The goal: among 14 crystals of three elements, find a shear modulus of 95 GPa. Within 3 GPa is fine. The shear modulus comes from SevenNet-l3i5+D3(BJ), run in SevenNet, candidate by candidate.

We already know the volume per atom of each candidate from earlier calculations. Here they are.

<table>
<tr><th>candidate</th><th>volume per atom (Å³)</th></tr>
<tr><td>ScInN2 (Imma)</td><td>12.021</td></tr>
<tr><td>Ge3Sn3N8 (Imm2)</td><td>11.774</td></tr>
<tr><td>MgCdS2 (I-42d)</td><td>23.608</td></tr>
<tr><td>LaScF6 (P-3m1)</td><td>14.819</td></tr>
<tr><td>In4GeO8 (C2/m)</td><td>13.661</td></tr>
<tr><td>Al2CO (Ima2)</td><td>11.339</td></tr>
<tr><td>SnSeS (P3m1)</td><td>24.466</td></tr>
<tr><td>LiGaSe2 (I-42d)</td><td>22.762</td></tr>
<tr><td>Sc4GeO8 (C2/m)</td><td>12.050</td></tr>
<tr><td>NbRhGe (half-Heusler)</td><td>17.447</td></tr>
<tr><td>In4Se3S (Pm)</td><td>28.953</td></tr>
<tr><td>Ga4Se3S (P3m1)</td><td>23.856</td></tr>
<tr><td>Cd3Br4F2 (I4/mmm)</td><td>30.757</td></tr>
<tr><td>Si4GeC5 (R3m)</td><td>10.633</td></tr>
</table>

For crystals of three elements, a larger volume per atom mostly goes with a lower shear modulus. That is what earlier results show. So it guides our choice.

1. The first run is Cd3Br4F2, and it gives 10 GPa.
2. Too low. So next we want a smaller volume per atom. That's In4GeO8, at 13.661 Å³. It gives 39 GPa.
3. Below target. Next is Si4GeC5, whose volume per atom is smaller, at 10.633 Å³. We get 126 GPa.
4. Draw a straight line through the last two results. Target at a volume per atom of about 11.712 Å³. So we take Ge3Sn3N8, whose volume per atom is 11.774 Å³. That gives 94 GPa.

So this is the crystal we were looking for.